I want the pressure at which TiSi2O6 (C222) has a lattice parameter b of 9.30 Å, to within 0.01 Å. To find it, I run MACE-MPA-0 calculations in MACE 0.3.16. I can only carry out calculations at 0, 2, 4 and 6 GPa and at no other setting.

A first run at 4 GPa yields 9.38 Å.

6 GPa is the next setting I try, because the value is too high and pressure usually shortens the lattice parameters. It yields 9.30 Å.

With this I have met the target of 9.30 Å after two runs.